# Searching crystals of three elements for a target longitudinal speed of sound

Among 12 crystals of three elements, the workflow searches for one with a longitudinal speed of sound of 5.5 km/s within 0.1 km/s. The longitudinal speed of sound is obtained from MACE-MPA-0 calculations in MACE, one candidate at a time. Before the search begins, the volume per atom of each candidate is taken from earlier calculations and listed in the table that follows.

\begin{tabular}{lrr}
\hline
candidate & structure & volume per atom (Å³) \\
\hline
Sc10Si3Ge3 & P-62m & 20.037 \\
YCo4Ni & Cmmm & 13.861 \\
HfTa3C4 & C2/m & 11.434 \\
Zr3Ti2N5 & C2/m & 11.272 \\
AlGaSe3 & R32 & 21.548 \\
ScCo4Si & P-6m2 & 12.982 \\
Li9Sb2As & Immm & 16.596 \\
SnSb2O6 & P-31m & 14.861 \\
In8NiAu & C222 & 24.372 \\
Ga2SbAs & P-4m2 & 26.723 \\
CaZnO2 & Cmmm & 15.694 \\
NiCuIr2 & I4/mmm & 13.012 \\
\hline
\end{tabular}

Previous results for crystals of three elements point to a common trend, in which candidates with a larger volume per atom mostly have a lower longitudinal speed of sound. This trend is used to pick the next candidate. The first candidate is In8NiAu, with a calculated longitudinal speed of sound of 2.6 km/s. The result is below the target. The search therefore moves to a crystal with a smaller volume per atom, YCo4Ni (13.861 Å³), which gives 5.5 km/s. The target of 5.5 km/s is met by YCo4Ni, with a calculated value of 5.5 km/s.